This search looked for the pressure at which BaClF (P4/nmm) had a lattice parameter c of 6.9549 Å, within 0.0100 Å. All runs used LDA in GPAW. Runs were limited to 0, 1.5, 3 and 6 GPa, and the answer was sought among these settings only.

We started at 0 GPa, which gave 7.0606 Å.

So far the value had been too high. It is established that pressure usually shortens the lattice parameters, so 3 GPa was chosen for the next run, and it gave 6.9558 Å. The value fell within the tolerance around the target of 6.9549 Å, which ended the search.